The question to be answered is which of 9 crystals with the zinc-blende structure has a volume per atom of 27.521 Å³, within 0.900 Å³. The volume per atom is calculated for one candidate at a time with PET-MAD-S 1.6+D3(BJ) in UPET. The search is guided by the mean atomic mass, which is known for each candidate and given in the table below.

<table>
<tr><th>candidate</th><th>mean atomic mass (u)</th></tr>
<tr><td>BSb</td><td>66.28</td></tr>
<tr><td>BeSe</td><td>43.99</td></tr>
<tr><td>GaN</td><td>41.87</td></tr>
<tr><td>MgTe</td><td>75.95</td></tr>
<tr><td>CdS</td><td>72.23</td></tr>
<tr><td>AlAs</td><td>50.95</td></tr>
<tr><td>InAs</td><td>94.87</td></tr>
<tr><td>HgTe</td><td>164.09</td></tr>
<tr><td>SiC</td><td>20.05</td></tr>
</table>

The selection is guided by earlier results for crystals with the zinc-blende structure, in which a higher mean atomic mass mostly accompanies a larger volume per atom.

The first candidate chosen is HgTe. Its volume per atom is calculated as 34.883 Å³. The value lies above the target. A candidate with a lower mean atomic mass is therefore needed, and InAs, with 94.87 u, is calculated, giving 27.989 Å³. This result is within the tolerance of the target, so the search among the crystals is complete.